The aim is to determine the biaxial strain in the (0001) plane at which the volume per atom of Al2In (CdI2 type) reaches 19.00 Å³ to within 0.02 Å³. The question is addressed through calculations with PET-MAD-S 1.6 in UPET. Runs were possible at -3, -2, -1 and 0 % only, and the discussion below is confined to these settings.

As a starting point, the calculation at 0 % gives 19.16 Å³. At −1 %, the calculation gives 19.01 Å³. This setting was selected because the preceding value was too high and because stretching a crystal usually gives it more volume. As this value is within the tolerance of the target, the search is concluded, having required two runs in total.